### The band gap of crystals of four elements: a screening for a specified value

The question is which of 8 crystals of four elements has a band gap of 2.42 eV, within 0.06 eV. The band gap is calculated for one candidate at a time with PBEsol in VASP.

The following table gives, for each candidate, the formation energy taken from earlier calculations.

| candidate | structure | formation energy (eV/atom) |
|---|---|---|
| In4Sb2PN | Pmm2 | 0.096 |
| Ba2LiGaO4 | P4/mmm | -2.220 |
| ZrHfNbSe6 | P3m1 | -0.788 |
| NiPd3Ir2Si3 | Pm | -0.615 |
| Cd8TeSe4S3 | P3m1 | -0.547 |
| MnZnNiRh | Pmmm | -0.192 |
| ZrPbSeO2 | P4/mmm | -1.896 |
| Si2GeSnO8 | P2/m | -2.209 |

Earlier results show a trend for crystals of four elements: those with a higher formation energy mostly have a smaller band gap. Candidates are chosen with this in mind.

The first calculation concerns Cd8TeSe4S3. Its band gap comes out at 0.64 eV. The result lies below the target. Moving to a lower formation energy, the next candidate is Si2GeSnO8 (-2.209 eV/atom), which gives 2.42 eV. The crystal thus meets the target of 2.42 eV, and the search concludes.